Out of 8 crystals that contain sulfur, we look for one with a minimum direct gap of 1.54 eV, within 0.05 eV, and compute the minimum direct gap one candidate at a time with PBE+D2 in ABINIT 10.8.3. We don't relax the structures in these runs. That step uses PBE+D3(BJ), a different method, and happens first.

For each candidate, the mean atomic mass is already known. Here it is:

| candidate | structure | mean atomic mass (u) |
|---|---|---|
| MoS2 | R3m | 53.4 |
| GaS | P-6m2 | 50.9 |
| In3Se2S | Cm | 89.1 |
| Mo3Se2S4 | P1 | 63.8 |
| GaS | P6_3mc | 50.9 |
| Na4SrS2F2 | P4/mmm | 31.3 |
| Ga4TeSe2S | P3m1 | 74.6 |
| GaS | P6_3/mmc | 50.9 |

If we look at earlier results for crystals that contain sulfur, a higher mean atomic mass mostly comes with a smaller minimum direct gap. We choose the next candidate with that in mind.

We try Na4SrS2F2 first and find 1.82 eV. Since we're above the target, we try GaS (P-6m2), with its higher mean atomic mass of 50.9 u. It gives 1.53 eV. So this is the crystal we are looking for, and we stop after two runs.